Searching crystals that contain indium for a wanted band gap

The aim is to find, among 9 crystals that contain indium, a crystal whose band gap is 2.4 eV within 0.1 eV. We calculate one candidate after another, using MS2 in GPAW. The calculations start from structures that had already been relaxed with PBEsol. The mean atomic mass needs no new calculation. The values for all candidates are these:

```
candidate        structure  mean atomic mass (u)
ScInO3                P3m1                    42
Al2GaIn2As2P3           Pm                    60
GaInSbP                R3m                    84
InAs           zinc blende                    95
Ga5InSbAs2P3            Pm                    69
AlGaIn2O6            P-6m2                    42
YInCu2O4              C2/m                    49
GaInAsP                 Cm                    73
CsKInAgCl6          P4/nmm                    61
```

To choose the next candidate, we rely on a trend seen in earlier results for crystals that contain indium: a higher mean atomic mass mostly comes with a smaller band gap.

For the first candidate, Al2GaIn2As2P3, the calculation gives 1.1 eV.

Too low, so we move to a lower mean atomic mass and try ScInO3 (42 u). Its result is 2.4 eV.

So this is the crystal in question, and no further candidates need to be checked.